Which pressure gives AlAgS2 (I-42d) the wanted volume per atom

The task is to find the pressure that brings the volume per atom of AlAgS2 (I-42d) to 20.521 Å³ within 0.040 Å³. I use OFR2 in VASP 6.6.1 for each run. I can only carry out calculations at 0, 1, 2 and 3 GPa and at no other setting.

A first run at 3 GPa yields 20.056 Å³. The result is too low. I know that pressure lowers the volume per atom, so the next setting is 2 GPa. It gives 20.294 Å³. A linear estimate from the last two runs puts the target at about 1.0 GPa. I use the nearest setting, 1 GPa, and obtain 20.546 Å³. This satisfies the tolerance, so no further run is needed.